### Matching a wanted density within crystals with the spinel structure

I searched 10 crystals with the spinel structure for a density of 5.6 g/cm³, allowing 0.1 g/cm³ either way, calculating one candidate at a time with r2SCAN in VASP 6.6.1.

Each candidate is listed below with its mean atomic mass, known in advance.

| candidate | mean atomic mass (u) |
|---|---|
| Al2CuO4 | 25.93 |
| HfGe2N4 | 54.25 |
| SiSn2N4 | 45.93 |
| HgAl2Se4 | 81.49 |
| ZnAl2O4 | 26.19 |
| CuRh2S4 | 56.80 |
| FeNi2O4 | 33.89 |
| MnNi2O4 | 33.76 |
| NiRh2O4 | 46.93 |
| CoNi2O4 | 34.33 |

For crystals with the spinel structure, the earlier data suggest a pattern: the mean atomic mass and the density mostly rise together. So when I needed a higher density, I looked at candidates with a higher mean atomic mass. I started with CoNi2O4, whose density came out as 5.9 g/cm³. That is too high, so I moved to a crystal with a lower mean atomic mass: ZnAl2O4, at 26.19 u. It gave 4.6 g/cm³. A straight line through the last two results puts the target at a mean atomic mass of about 32.45 u. Of the candidates left, MnNi2O4 comes nearest with 33.76 u, and it gave 5.6 g/cm³. Since this result is within the tolerance, I stopped here. This is the crystal the search was for.